Search log for Hf2CoNi2Si4 (Imm2): which pressure gives a density of 7.9 g/cm³, with a tolerance of 0.1 g/cm³? Each point is a PET-OMat-S calculation in UPET. Only 0, 3, 6 and 12 GPa are available as settings for the runs.

Starting point 0 GPa yields 7.7 g/cm³. Because pressure raises the density, a value that is too low means stepping toward 6 GPa. Result: 8.4 g/cm³. The target should fall at about 1.7 GPa, going by a straight line through the last two runs. 3 GPa is the nearest available choice and gives 7.9 g/cm³. That meets the target: 3 GPa gives 7.9 g/cm³, after three runs in total.